Which of 10 crystals that contain tellurium has an effective hole mass of 0.781 mₑ, within 0.020 mₑ? The effective hole mass is calculated with TPSS in VASP, one candidate at a time.

The table below lists the candidates together with their minimum direct gap, as obtained in earlier calculations.

| candidate | minimum direct gap (eV) |
|---|---|
| Mg3Te2Se (Imm2) | 2.385 |
| Mg3ZnTe4 (P-43m) | 2.064 |
| CsLiTe (P4/nmm) | 2.634 |
| MgSn2TeO6 (Fm-3m) | 2.251 |
| Cd3Te2Se (Imm2) | 0.668 |
| Sb2As2Te5Se (Pm) | 0.380 |
| In2TeS2 (I4_1md) | 1.746 |
| MgCdTeS (R3m) | 0.958 |
| Zn3Te2Se (Imm2) | 1.233 |
| KLiTe (P4/nmm) | 2.677 |

Earlier results for crystals that contain tellurium show that a larger minimum direct gap mostly goes with a larger effective hole mass. This is used to guide the choice of candidates. The first candidate is Sb2As2Te5Se, and its effective hole mass comes out as 0.115 mₑ. Since the result is too low, a larger minimum direct gap is required. The candidate MgCdTeS (0.958 eV) gives 0.288 mₑ. A straight line through the last two results puts the target at a minimum direct gap of about 2.605 eV. Of the remaining candidates, CsLiTe comes nearest (2.634 eV) and gives 0.771 mₑ. The crystal looked for is thus identified, its result matching the target of 0.781 mₑ.